This search seeks the share of Ge replaced by Sb for which the volume per atom of Y2MgGe2 (P4/mbm) equals 24.780 Å³ within 0.200 Å³. All runs are PBEsol calculations in VASP. Only the settings 0, 25, 50, 75 and 100 % are available for calculation.

Run 1 is at 25 % and gives 22.565 Å³. The result is below the target. A second run at 0 % is needed to find the direction. It gives 21.723 Å³. The last two runs, joined by a straight line, point to about 91 %. The closest available setting, 100 %, gives 25.884 Å³. From a straight line through the last two results, the target lies at about 73 %. The next run is at 75 % and gives 24.844 Å³. The deviation from 24.780 Å³ is within the tolerance. In total, the search took four runs.